Finding the number of layers that gives HfSeS (P3m1) the wanted minimum direct gap

Using HSE06@PBE in GPAW, we look for the number of layers at which HfSeS (P3m1) reaches a minimum direct gap of 2.59 eV, allowing 0.01 eV either way. Before these calculations, all structures were relaxed with PBE+D3(BJ). The available settings are 1, 2, 3 and 5 layers, and no others can be run.

The first run, at 5 layers, gives 2.49 eV. With the first run at one end of the range and its value too low, the remaining choices all lie on one side. Running 2 layers gives 2.54 eV. That moved in the right direction, just not far enough. The next run is at 1 layer, with a result of 2.59 eV. The target of 2.59 eV is met within the tolerance, and the search ends here.